## Which share of Te replaced by Se brings InBi2SbTe6 (Cm) to the target lattice parameter b?

The aim is to find the share of Te replaced by Se at which InBi2SbTe6 (Cm) reaches a lattice parameter b of 4.10 Å, to within 0.01 Å. We use PET-OMat-S+D3(BJ) calculations, run in UPET. The settings we can compute are limited to 0, 33.3, 50, 83.3 and 100 %.

At 50 %, the first run gives 4.21 Å. Too high so far. Since one run gives no direction, we add a run at 0 % and get 4.33 Å. Following a straight line through the last two runs, the target falls at about 96 %. So the next run is at 100 %, the nearest available setting, giving 4.07 Å. Drawing a straight line through the last two results puts the target at about 88 %. We run at 83.3 %, the closest setting available, and get 4.11 Å. This meets the target of 4.10 Å within the tolerance, so no further runs are needed.